### Pressure as a control on the change in volume per atom of MgCu2 (cubic Laves)

At which pressure does the change in volume per atom of MgCu2 (cubic Laves) come to -2.515 %, within 0.300 %? We answer this with PBEsol calculations in the unnamed plane-wave code. Runs are available at 3, 6, 9 and 12 GPa and at no other setting.

The search begins at 9 GPa, which gives -6.984 %. Too low so far. Lacking a direction from a single run, we calculate at 6 GPa and obtain -4.951 %. Drawing a straight line through the last two results places the target near 2.4 GPa. We take 3 GPa, the nearest setting we can use, and obtain -2.636 %. The setting 3 GPa gives -2.636 % and so meets the target. We stop after three runs.

The table that follows summarizes the runs above, ordered as we make them.

```
pressure (GPa),change in volume (%)
9,-6.984
6,-4.951
3,-2.636
```